Share of Si replaced by Ge as a handle on the mean nearest-neighbour distance of SiO2 (rutile)

Here's the question: at which share of Si replaced by Ge does the mean nearest-neighbour distance of SiO2 (rutile) reach 1.782 Å, to within 0.004 Å? We answer it with MACE-MPA-0 calculations in MACE 0.3.16. Our options for the calculation are 0, 25, 50, 75 and 100 %. Any answer has to be one of these.

First we try 50 %, which gives 1.797 Å. Since the value is above the target and one run doesn't show the direction, we add a second run at 75 %, which gives 1.844 Å. Wrong direction. The next run is on the other side, at 0 %, which gives 1.779 Å. So we are within the tolerance of the target and can stop here. To get exactly 1.782 Å, interpolation between the runs suggests about 8.3 %.